Looking through crystals that contain gallium for the maximum zone-centre phonon frequency without LO shift we are after

The goal is a maximum zone-centre phonon frequency without LO shift of 702.62 cm⁻¹, within 20.00 cm⁻¹. The candidates are 12 crystals that contain gallium. We compute them one by one using PBEsol in VASP.

We start from what earlier calculations give us. That is the mean nearest-neighbour distance of every candidate, listed below.

| candidate | mean nearest-neighbour distance (Å) |
|---|---|
| AlGa2AsP2 (Cm) | 2.37 |
| GaAl3As4 (I-42m) | 2.46 |
| Ga4InAs5 (I-4) | 2.47 |
| Ga4SbAs5 (I-4) | 2.50 |
| Ga2Se3 (I4_1md) | 2.38 |
| ScGa2InO6 (P3m1) | 2.01 |
| AlGaIn2Sb3As (Amm2) | 2.63 |
| GaInAg2O4 (P2/m) | 2.04 |
| AlGa5As3P3 (Pmm2) | 2.40 |
| Sc2GaInN4 (R-3m) | 2.22 |
| NbGaPt (half-Heusler) | 2.60 |
| AlGa3P2N2 (P3m1) | 2.05 |

Among crystals that contain gallium, earlier results link the two properties. A larger mean nearest-neighbour distance mostly comes with a lower maximum zone-centre phonon frequency without LO shift. That guides the next choice.

We calculate AlGaIn2Sb3As first and get 298.28 cm⁻¹. Too low. We move to AlGa3P2N2, whose mean nearest-neighbour distance is smaller at 2.05 Å. That gives 601.37 cm⁻¹. The result is too low, so the next mean nearest-neighbour distance should be smaller. ScGa2InO6 has 2.01 Å. It gives 708.83 cm⁻¹. That is close enough to the target. This crystal is the one, and it took three runs to find.